Search among crystals of three elements for a given band gap

Which of 12 crystals of three elements has a band gap of 3.1 eV, within 0.2 eV? The band gap is calculated with G0W0@PBE in VASP, one candidate at a time. Relaxation of the structures had been done with r2SCAN in advance. Known mean atomic masses of the candidates:

\begin{tabular}{lrr}
\hline
candidate & structure & mean atomic mass (u) \\
\hline
AlGa2As3 & I-4m2 & 65 \\
Al2GaSb3 & Imm2 & 81 \\
Mg2SeS & P4/mmm & 40 \\
HfGeO4 & P-4m2 & 53 \\
V2Cd2O7 & C2/m & 40 \\
Ga3InP4 & P3m1 & 56 \\
LaAlO3 & P3m1 & 43 \\
Ti2SnO6 & C2 & 34 \\
AlGa4As5 & I-4 & 68 \\
LiAsF6 & R-3 & 24 \\
Ga3InN4 & P3m1 & 48 \\
Ga3AlAs4 & P-43m & 67 \\
\hline
\end{tabular}

In earlier results for crystals of three elements, the band gap is mostly smaller where the mean atomic mass is higher. This was taken as a guide for the search among crystals of three elements. For V2Cd2O7, taken first, the band gap is found to be 4.3 eV. Above target, hence a candidate with a higher mean atomic mass: Ga3InN4 (mean atomic mass 48 u) gives 1.5 eV. A straight line through the last two results puts the target at a mean atomic mass of about 43 u. Of those left, LaAlO3 comes nearest (43 u) and gives 3.5 eV. No untried candidate lies between 43 u and 48 u in mean atomic mass, which is the range indicated for the wanted crystal by the results and the search rule. The search was therefore stopped after three runs. Closest value recorded: 3.5 eV, for LaAlO3.